Setting the lattice parameter c of Al3GaB2N6 (P3m1) by varying the pressure

We search for the pressure at which the lattice parameter c of Al3GaB2N6 (P3m1) equals 14.4304 Å within 0.0100 Å, using PBEsol in Quantum ESPRESSO 7.5. Runs can only be done at 0, 4, 8 and 12 GPa. Nothing in between is available.

We start at 12 GPa and obtain 14.2842 Å. We know that pressure usually shortens the lattice parameters. With the value so far too low, the next setting to try is 4 GPa. It gives 14.3994 Å.

Joining the last two results by a straight line gives about 1.8 GPa for the target. At 0 GPa, the nearest setting, the result is 14.4668 Å. Settings 0 GPa and 4 GPa are neighbours, and their results enclose 14.4304 Å. Both miss the tolerance. The best available choice is 4 GPa, giving 14.3994 Å, while a straight line between the two results crosses the target at about 2.2 GPa.